We sought the crystal among 13 crystals that contain zinc whose band gap is 0.814 eV, within 0.080 eV. The band gap was calculated for one candidate at a time with PBEsol in VASP 6.6.1. The following table reports, for each candidate, the mean nearest-neighbour distance obtained in earlier calculations.

| candidate | structure | mean nearest-neighbour distance (Å) |
|---|---|---|
| RbZnF3 | cubic perovskite | 2.2256 |
| ZnGaInSe4 | I-4 | 2.4581 |
| ZnAlGaO4 | R3m | 1.9256 |
| ZnSnTe2 | P-3m1 | 2.9597 |
| ZnSbS | Pnma | 2.4383 |
| Hf3Zn2Ga3Co | P-6 | 2.5413 |
| CsKZnSe2 | P-4m2 | 2.9085 |
| MgZn6HgS8 | P3m1 | 2.3439 |
| ZnAu2SiSe2S2 | C2 | 2.2860 |
| ZnAl2Pt | P-3m1 | 2.5320 |
| HfTi3ZnAu | Cm | 2.7643 |
| ZnIn2Se2S2 | Cmm2 | 2.4149 |
| ZnCdSe2 | Pmc2_1 | 2.4902 |

Earlier results for crystals that contain zinc show that those with a larger mean nearest-neighbour distance mostly have a smaller band gap. This trend guides the choice of candidates.

ZnGaInSe4 was calculated first and gave a band gap of 1.113 eV.

With the result above the target, we turned to Hf3Zn2Ga3Co, whose mean nearest-neighbour distance of 2.5413 Å is larger. It yielded 0.000 eV.

Drawing a straight line through the last two results gives a mean nearest-neighbour distance of about 2.4805 Å for the target. We chose ZnCdSe2, at 2.4902 Å, and obtained 0.771 eV.

It is therefore the crystal that was looked for. The search required three runs.